Which of the 10 crystals of space group P-4m2 has a band gap of 1.1 eV, to within 0.1 eV? Calculations with rSCAN in GPAW 26.7.0 answer this, taking one candidate at a time. Values of volume per atom for the candidates, from earlier calculations:

| candidate | volume per atom (Å³) |
|---|---|
| GaAlAs2 | 22.904 |
| Al2SbAs | 26.016 |
| LuTaO4 | 11.116 |
| Zn2SeS | 20.964 |
| GaAlP2 | 20.518 |
| Hg2SeS | 27.942 |
| GaAlSb2 | 29.053 |
| Ga2AsP | 21.689 |
| In2AsP | 26.923 |
| Al2AsP | 21.639 |

Earlier results for crystals of space group P-4m2 show that those with a larger volume per atom mostly have a smaller band gap. This guides the choice of the next candidate.

Calculation begins with Zn2SeS, which gives 2.2 eV. Since the value lies above the target, GaAlSb2 is chosen for its larger volume per atom of 29.053 Å³. It yields 0.7 eV. A linear estimate gives about 26.896 Å³ for the volume per atom required. Among the candidates not yet calculated, In2AsP is closest at 26.923 Å³. Its result is 0.5 eV. The result for In2AsP moved away from the target, contrary to the rule of thumb, so the volume per atom does not determine the outcome alone. The search continues. Since the value lies below the target, GaAlAs2 is chosen for its smaller volume per atom of 22.904 Å³. It yields 1.4 eV. A straight line through the last two results puts the target at a volume per atom of about 24.244 Å³. Of the crystals left, Al2SbAs comes nearest, with 26.016 Å³, and gives 1.1 eV. This crystal is the one sought, and the search ends after five runs.